Among 12 films that contain tin, which one has an electron affinity of 3.814 eV to within 0.050 eV? I find out by calculating candidates one by one with LDA, in SIESTA. The structures used here had been relaxed beforehand with PBEsol, not with the method of the calculations themselves. For each candidate, the table gives its band gap from earlier calculations.

```
candidate          crystal structure              film  band gap (eV)
GeSnSeS(11-20)                   R3m             6.0 Å          0.478
GeSnTe2(110)                  P4/mmm             6.1 Å          0.336
Sn5Se4S(11-20)                  R-3m             4.2 Å          1.159
Ge3Sn(11-20)                     R3m   8.3 Å, H-capped          0.761
Sn4PbSe5(100)                 I4/mmm             8.5 Å          0.687
Cd2SnO4(010)                    Pbam             5.0 Å          0.879
GeSn(11-20)                     R-3m   8.6 Å, H-capped          0.446
SnPbSeS(11-20)                   R3m             8.4 Å          0.877
Si2GeSn(11-20)                  P3m1   6.1 Å, H-capped          2.010
Hf2CoAuSn2(11-20)                R3m             4.4 Å          0.168
Si3SnC4(11-20)                  P3m1             8.0 Å          0.233
SiSn(010)                       Amm2  12.7 Å, H-capped          0.873
```

In earlier results for films that contain tin, crystals with a larger band gap mostly had a smaller electron affinity. I rely on this when picking the next candidate.

1. A first calculation, for Sn4PbSe5(100), gives an electron affinity of 4.026 eV.
2. Too high. I therefore pick Cd2SnO4(010), whose band gap is larger at 0.879 eV, and obtain 5.082 eV.
3. The result for Cd2SnO4(010) moved away from the target, against the rule of thumb, so band gap is not all that counts. I continue the search. Since the result lies above the target, I choose a candidate with a larger band gap. It is Si2GeSn(11-20) (2.010 eV), and the result is 3.156 eV.
4. Too low. I therefore pick Sn5Se4S(11-20), whose band gap is smaller at 1.159 eV, and obtain 3.789 eV.

This crystal fits 3.814 eV, and it ends the search after four runs.